The question here concerns Zr3HfN4 (Cmmm): for what share of N replaced by C is its lattice parameter a equal to 6.566 Å, within 0.008 Å? I address it with PBE, as implemented in Quantum ESPRESSO. Calculations are available only at the following settings: 0, 25, 50, 75 and 100 %.

A first calculation at 0 % yields 6.485 Å.

I began at one end of the range of settings, and the result there was too low. All remaining candidates lie on the opposite side, so the second run uses 50 %. It gives 6.568 Å.

This meets the target of 6.566 Å within the tolerance, which concludes the search.

Interpolation between the calculated points places exactly 6.566 Å at approximately 48.8 %.